The task in this exercise is to find the biaxial strain in the (100) plane that brings the in-plane stress of AlGaIn2N4 (Cm) to −1.73 GPa, to within 0.30 GPa, using PBEsol as implemented in VASP 6.6.1. Calculations are available only at the following settings: -1, -0.5, +0.5 and +1 %.

We begin at +0.5 % and obtain 1.59 GPa.
Physics tells us that more stretching needs more tensile stress. With the current value too high, the search moves to −0.5 %, which gives −1.63 GPa.
We have reached the target of −1.73 GPa within the tolerance, so we stop.